Which of 14 crystals of space group Pm has a density of 4.470 g/cm³, within 0.200 g/cm³? Candidates are calculated one at a time with GFN1-xTB in tblite 0.8.0.

Known values of mean atomic mass for each candidate are given in the table.

| candidate | mean atomic mass (u) |
|---|---|
| Ga10SbAsP8 | 57 |
| Si3GeC4 | 26 |
| Al4Ga4As5P3 | 53 |
| Ga3InAs2P2 | 67 |
| W4Se7S | 110 |
| Al10SbAsP8 | 36 |
| Co4Ni4Si3Ge | 52 |
| Si5Ge6Sn | 58 |
| Al5GaAs2P4 | 40 |
| Al6SbAsP4 | 40 |
| TaSi8SnC10 | 32 |
| Al4Ga4SbAs7 | 65 |
| In8As3P5 | 81 |
| In10SbAsP8 | 80 |

The choice was guided by earlier results for crystals of space group Pm, in which a higher mean atomic mass mostly comes with a higher density.

The search begins with Al5GaAs2P4, which gives 3.066 g/cm³. The result is too low, so a crystal with a higher mean atomic mass is chosen next: Ga10SbAsP8, with 57 u. It gives 4.080 g/cm³. From the last two results, a linear estimate gives roughly 64 u for the mean atomic mass. The candidate left that comes nearest is Al4Ga4SbAs7 (65 u). It gives 4.573 g/cm³. Al4Ga4SbAs7 gives 4.573 g/cm³ and meets the target after three runs.